# Crystals that contain oxygen: crystal with a given density of states near the Fermi level

Question: which of the 10 crystals that contain oxygen has a density of states near the Fermi level of 0.44 states/eV per atom, within 0.01 states/eV per atom? The density of states near the Fermi level is calculated with optB86b-vdW in VASP, one candidate at a time. Structural relaxation was done separately, with PBEsol.

Already available for all candidates is the mean atomic mass:

| candidate | structure | mean atomic mass (u) |
|---|---|---|
| SrTaZnO4 | I4mm | 57 |
| Sr2TiRuO6 | I4/m | 42 |
| RbScRu2O6 | I-42m | 43 |
| Sr2CuO3 | Immm | 48 |
| IrO2 | rutile | 75 |
| Sr2ScReO6 | Fm-3m | 50 |
| TiTaGe2O6 | Fm-3m | 47 |
| Fe2O3 | R-3c | 32 |
| Sr2RuSnO6 | I4/m | 49 |
| Sr2HfRuO6 | I4/m | 55 |

Trend for crystals that contain oxygen from earlier results: higher mean atomic mass, mostly lower density of states near the Fermi level. The candidates are chosen accordingly.

For Sr2TiRuO6, the first candidate, the density of states near the Fermi level is 0.56 states/eV per atom. The result exceeds the target. Next: Sr2ScReO6, whose mean atomic mass is higher (50 u). Result: 0.43 states/eV per atom. The target is 0.44 states/eV per atom, and this crystal meets it. Total: two runs.